Among 10 crystals that contain manganese, one with a shear modulus of 38.3 GPa, within 3.0 GPa, was sought. Each candidate was calculated in turn with MACE-MPA-0 in MACE.

Earlier calculations had already given the mean nearest-neighbour distance of every candidate. These values are listed below.

| candidate | structure | mean nearest-neighbour distance (Å) |
|---|---|---|
| MnFeNiPt | Pmm2 | 2.5653 |
| MnCo2Ni3 | C2/m | 2.4656 |
| Mn2TeS | P-6m2 | 2.6633 |
| MnFePdSi | F-43m | 2.5437 |
| Mn8CN | Fm-3m | 2.0214 |
| ScMnIn2Ni4 | R-3m | 2.6086 |
| MnIn2AgSeS3 | Cm | 2.4789 |
| VMnAsP | P3m1 | 2.3606 |
| Li2Mn3CdO8 | R-3m | 1.9390 |
| MnCdTe2 | C2/m | 2.9408 |

The candidates were ordered using earlier results for crystals that contain manganese: in those, a larger mean nearest-neighbour distance mostly meant a lower shear modulus.

The calculation for MnCo2Ni3, taken first, gave 100.1 GPa. Being too high, the result pointed to a larger mean nearest-neighbour distance. Mn2TeS (2.6633 Å) was calculated next and gave 21.7 GPa. Drawing a straight line through the last two results gave a mean nearest-neighbour distance of about 2.6214 Å. ScMnIn2Ni4, at 2.6086 Å, was closest among those left and gave 38.4 GPa. ScMnIn2Ni4 met the target of 38.3 GPa with 38.4 GPa, after three runs.